### Search over isotropic strain for a chosen volume per atom of CuAu (P4/mmm)

The task is to find the isotropic strain at which the volume per atom of CuAu (P4/mmm) reaches 16.40 Å³, within 0.10 Å³. Calculations with PBE in the unnamed code answer this. Calculations are available only at -2.5, -2, -1.5, -1, 0, +0.5, +1.5, +2, +2.5 and +3 %.

Run 1 is at 0 % and gives 15.01 Å³. A result that is too low calls for a change of setting. The change is chosen because a stretched lattice has more volume per atom. +2.5 % is taken next. It yields 16.16 Å³. A straight line through the last two runs reaches the target at about +3.02 %. The nearest available setting is +3 %. It gives 16.40 Å³. The result matches the target of 16.40 Å³ within the tolerance. No further run is needed.